Among crystals that contain lead: finding a crystal with a given effective electron mass

The task was to find a crystal with an effective electron mass of 0.587 mₑ, within 0.020 mₑ, among 12 crystals that contain lead. Calculations used AM05 in SIESTA, one crystal after another. Earlier calculations gave the band gap of each candidate. The table lists them.

\begin{tabular}{lrr}
\hline
candidate & structure & band gap (eV) \\
\hline
Pb5Te4S & I4/mmm & 0.45 \\
CsTl3Pb4Br12 & Pm & 2.66 \\
Hg3PbS4 & P-43m & 0.87 \\
CsPbI3 & I4/mcm & 1.49 \\
InPbI3 & Cmcm & 1.78 \\
CsTlPb2Br6 & Pmn2\_1 & 2.74 \\
ZnHgPbSe3 & P3m1 & 0.82 \\
PbSb2O6 & P-31m & 1.78 \\
PbTe & rock salt & 0.81 \\
SrTl2PbI6 & C2/m & 2.34 \\
ZnCdPbSe3 & P3m1 & 1.18 \\
MgPbSeS & R3m & 0.90 \\
\hline
\end{tabular}

We relied on a trend seen in crystals that contain lead. Where the band gap was larger, the effective electron mass was mostly larger too. The next candidate was picked on that basis.

We started with CsPbI3. It gave 0.185 mₑ. Below the target. A crystal with a larger band gap was needed. We took CsTlPb2Br6 (2.74 eV), which gave 0.568 mₑ. That was within the tolerance, so this crystal was the one sought. No more crystals were tried.